### Searching among crystals of space group P4mm for a target formation energy

Calculations with MACE-MPA-0 in MACE are used, one candidate at a time, to find which of 12 crystals of space group P4mm has a formation energy of −0.58 eV/atom to within 0.10 eV/atom.

Listed in the following table is the mean nearest-neighbour distance of each candidate, as obtained in earlier calculations.

| candidate | mean nearest-neighbour distance (Å) |
|---|---|
| BaSrZrHfO6 | 2.2574 |
| SrCaTiRuO6 | 2.1090 |
| Hf2ZnPt | 2.7979 |
| Mg2ZnGeO4 | 2.1186 |
| Fe2Co2Ni3Pt | 2.5238 |
| Zr2ZnPt | 2.8236 |
| Al9CuAgIr | 2.7163 |
| SrNbRu2Si2 | 2.5893 |
| InAu9SnSb | 2.9985 |
| MnCoNi3Pt3 | 2.5852 |
| TiNbPb2O6 | 2.0528 |
| ZrTaZnPd | 2.8073 |

The choice of the next candidate draws on earlier results for crystals of space group P4mm: there, a larger mean nearest-neighbour distance mostly accompanies a higher formation energy.

1. For BaSrZrHfO6, the first candidate, the formation energy comes out as −3.44 eV/atom.
2. The result is too low, so the next candidate should have a larger mean nearest-neighbour distance: InAu9SnSb, at 2.9985 Å, which gives −0.03 eV/atom.
3. A straight line through the last two results puts the target at a mean nearest-neighbour distance of about 2.8790 Å. Of the candidates left, Zr2ZnPt comes nearest at 2.8236 Å, and it gives −0.55 eV/atom.

This crystal is therefore the one that was sought.